Which biaxial strain in the (001) plane gives GeSn5N8 (Pm) a volume per atom of 16.461 Å³, to within 0.020 Å³? We find out by calculating with MACE-MPA-0 in MACE 0.3.16. The settings we can actually compute are 0, +1, +2 and +3 %, and that is the full list.

Our first try is at 0 %, and it comes out at 16.312 Å³.

Right now we are too low. Here the physics helps: stretching a crystal usually gives it more volume. That points us to +1 %, which gives 16.454 Å³.

That is within the tolerance, so we stop here after two runs.